## Search over biaxial strain in the (10-10) plane for the target strain normal to the plane of Re (hcp)

This entry tracks a search for the biaxial strain in the (10-10) plane that brings the strain normal to the plane of Re (hcp) to 2.125 %, within 0.200 %, using PET-MAD-S 1.6 calculations in UPET 0.3.1. Bear in mind that we can only look at -3, -1.5, +1.5 and +3 %, since those are the settings for which runs can be done here.

Starting from +3 %, the first result is -1.784 %. The value so far is too low. Since a crystal that is stretched in a plane usually gets thinner across it, the next setting to try is -1.5 %, which gives 1.141 %. From the last two runs, a linear estimate places the target at about -3.0 %. At -3 %, the closest available setting, the result is 2.119 %. The search is finished: the result lies within the tolerance, reached in three runs.